Tuning the lattice parameter a of ZrRe2 (P6_3/mmc) by share of Zr replaced by Ti

To find out which share of Zr replaced by Ti brought the lattice parameter a of ZrRe2 (P6_3/mmc) to 5.21 Å (within 0.01 Å), I did a series of calculations in CP2K with PBEsol. The calculations could only be run at 0, 25, 50, 75 and 100 %.

Starting at 75 %, I got 5.16 Å.

Too low, and one point was not enough to know the direction. A second run at 100 % gave 5.14 Å.

Wrong direction. The next run, at 50 % on the other side, gave 5.19 Å.

Drawing a straight line through the last two results put the target at roughly 30 %, so I ran the closest available setting, 25 %. It gave 5.22 Å.

With that run inside the tolerance, the search was complete after four runs.